**Reaching a target mean nearest-neighbour distance in Ti2CN (P4/mmm) by varying the pressure**

We want the pressure at which Ti2CN (P4/mmm) has a mean nearest-neighbour distance of 2.1082 Å. A deviation of up to 0.0010 Å is acceptable. The calculations use GFN1-xTB in tblite. Only the settings 0, 2, 4, 6 and 8 GPa are open to us.

First run: at 8 GPa, the result is 2.0978 Å.
At this point the value is too low. A known fact helps here: pressure usually brings the atoms closer together. It points the search toward 4 GPa. The value for 4 GPa is 2.1079 Å.
The result is close enough to 2.1082 Å. The search is complete after two runs.